### Density of TiTaCo6 (P4/mmm) as a function of biaxial strain in the (100) plane

At which biaxial strain in the (100) plane does TiTaCo6 (P4/mmm) have a density of 9.592 g/cm³, within 0.010 g/cm³? To be answered by EAM calculations in LAMMPS. Runs are available only at 0, +1.5, +3 and +4.5 %.

Run 1, at 0 %: 9.683 g/cm³. Value so far is too high. Since stretching a crystal usually lowers its density, the next setting is +3 %, which gives 9.518 g/cm³. A line through the last two results gives about +1.7 %. Nearest setting is +1.5 %, result 9.594 g/cm³. This is within the tolerance around the target of 9.592 g/cm³, so the search ends here after three runs.